### Screening crystals that contain rubidium for a chosen minimum direct gap

Runs with HSE06@PBE in GPAW 26.7.0 are used to find a crystal with a minimum direct gap of 8.0 eV, within 0.3 eV. There are 12 crystals that contain rubidium to choose from, and they are calculated one at a time. Before these calculations, all structures were relaxed with r2SCAN.

For every candidate, the mean atomic mass is already known. It is given in the table below.

```
candidate  structure  mean atomic mass (u)
Rb2PtSi2       P-3m1                 84.44
RbSbF6           R-3                 40.15
RbBrO3           R3m                 42.67
Rb2TeCl6       Fm-3m                 56.80
RbBiF6           R-3                 51.05
Rb4CdAsP         R3m                 80.03
Rb3SiH7       P4/mbm                 26.50
RbAsF6           R-3                 34.30
RbCdCO3F       P-6m2                 39.55
RbPF6            R-3                 28.80
Rb5AgTe3       P-62m                102.00
Rb2TaAgS4       Fddd                 73.50
```

For crystals that contain rubidium, earlier results link mean atomic mass and minimum direct gap. A higher value of one mostly comes with a lower value of the other. The choice of candidates follows this.

A first calculation for RbBiF6 yields a minimum direct gap of 5.5 eV. The target is higher than this. A lower mean atomic mass is needed. RbPF6, with 28.80 u, yields 10.0 eV. By a straight line through the last two points, the target lies near a mean atomic mass of 38.69 u. Of the candidates left, RbCdCO3F is closest, with 39.55 u. It yields 3.5 eV. A linear estimate from the last two results gives a mean atomic mass of about 32.11 u. The closest remaining candidate is RbAsF6, with 34.30 u. Its result is 8.2 eV. The tolerance is met. The search ends after four runs.